We search for the share of Pb replaced by Sn that brings the volume per atom of LaPb3 (Cu3Au type) to 28.9 Å³ within 0.1 Å³, using rev-vdW-DF2 in CP2K. The setup permits calculations at 0, 33.3, 66.7 and 100 % and at no other settings.

A first calculation at 0 % returns 31.3 Å³. The search opens at the extreme end of the range, and the result there is too high. That leaves settings on one side only. We run 33.3 % next and obtain 30.6 Å³. The last step goes the right way but not far enough, so the next run moves on to 66.7 %. It gives 29.8 Å³. The step helps but does not reach the target. The next run, at 100 %, gives 29.0 Å³. This lies within the tolerance around the target of 28.9 Å³, so the search stops after four runs.